Using MACE-MPA-0 in MACE, we calculate the uniaxial stress of InN (rock salt) at several settings of the strain along [001] under uniaxial stress, looking for the one that gives 2.3 GPa within 0.3 GPa. Runs are available at -1.6, -0.8, +0.8 and +1.6 % and at no other settings.

We start at −0.8 % and get −1.7 GPa. A value that is too low can be corrected with some basic physics: more stretching needs more tensile stress. So we move to +0.8 %. This gives 1.5 GPa.

Since the last step helped but fell short, the next run is at +1.6 %, further along. It gives 2.9 GPa. This search does not succeed. The neighbouring settings +0.8 % and +1.6 % give results on either side of the target of 2.3 GPa, but both are outside the tolerance. The closer result belongs to +1.6 %, at 2.9 GPa. Joining the two results with a straight line, we would expect the target at about +1.26 %.